Finding the biaxial strain in the (001) plane that gives AlGaIn2O6 (Cm) its wanted strain normal to the plane

Calculations with SevenNet-0 in SevenNet 0.13.0 tell us at which biaxial strain in the (001) plane the strain normal to the plane of AlGaIn2O6 (Cm) equals 1.954 % within 0.200 %. Only the settings -2, -1, +1 and +2 % are available for a run, and the search stays within them.

The first run, at −1 %, gives 0.921 %.

At this point the value is too low. The next run uses −2 %, because a crystal that is stretched in a plane usually gets thinner across it, and it gives 1.883 %. This lies within the tolerance, so the search stops after two runs.